In this example, runs with PET-MAD-S 1.6+D3(BJ) in UPET are made at different settings of share of In replaced by Ga until the mean nearest-neighbour distance of Sc4AlIn3N8 (Cm) lies within 0.006 Å of 2.149 Å. The setting can take only the values 0, 33.3, 66.7 and 100 %, and each run uses one of these.

A first calculation at 100 % gives 2.136 Å. An extreme setting was used first, and the value it produced is below the target. Because no setting lies further out, the search proceeds inward to 66.7 %, which gives 2.137 Å. The direction was right, but the value is still short of the target. A run further along, at 0 %, gives 2.196 Å. Since the target falls between the values at 0 % and 66.7 %, the next run is at 33.3 %. It gives 2.169 Å. The target of 2.149 Å falls between the results of two adjacent settings, 33.3 % and 66.7 %. Both miss the tolerance. The nearer result belongs to 66.7 % and is 2.137 Å. On a straight line between the two results, the target is reached at about 54 %.